We search among 12 crystals of space group I-4m2 that contain selenium for one whose effective hole mass equals 0.75 mₑ to within 0.02 mₑ. Each candidate is calculated in turn, using PBE in VASP.

Each candidate's band gap is available from earlier calculations, and the table that follows sets these values side by side.

| candidate | band gap (eV) |
|---|---|
| Be4CdSe5 | 2.3 |
| Zn5Te3Se2 | 0.9 |
| Mg2HgTe2Se | 0.7 |
| Zn4BeSe5 | 1.5 |
| ScSnSe2I | 0.7 |
| Mg5Te2SeS2 | 1.9 |
| MgZn2SeS2 | 1.9 |
| Zn4CdSe5 | 0.9 |
| ZnCd2Se2S | 0.8 |
| ZnCd2Se3 | 0.6 |
| Mg5TeSe2S2 | 1.8 |
| Mg5TeSe4 | 1.9 |

The choice of candidates is guided by what earlier results show for crystals of space group I-4m2 that contain selenium, namely that those with a larger band gap mostly have a larger effective hole mass.

Taking ScSnSe2I first, we obtain 0.32 mₑ. That result is too low, so a crystal with a larger band gap comes next: Mg5Te2SeS2, whose band gap is 1.9 eV. It gives 0.75 mₑ. Mg5Te2SeS2 meets the target with 0.75 mₑ, after two runs in all.